This search looks for the biaxial strain in the (0001) plane that gives SrTiO3 (P6_3/mmc) a volume per atom of 12.83 Å³. The tolerance is 0.04 Å³. Each run uses rigid-ion Morse in LAMMPS. Only 0, +1.2, +2.4 and +3.6 % can be used. Other settings are not available for runs.

The search starts at 0 %. The result is 12.58 Å³. The value so far is too low. It is known that stretching a crystal usually gives it more volume. The next setting is therefore +2.4 %. It gives 13.05 Å³.

A linear estimate from the last two runs points to about +1.3 %. The closest setting that can be used is +1.2 %. The result there is 12.81 Å³. The target is met. The search ends here, after three runs.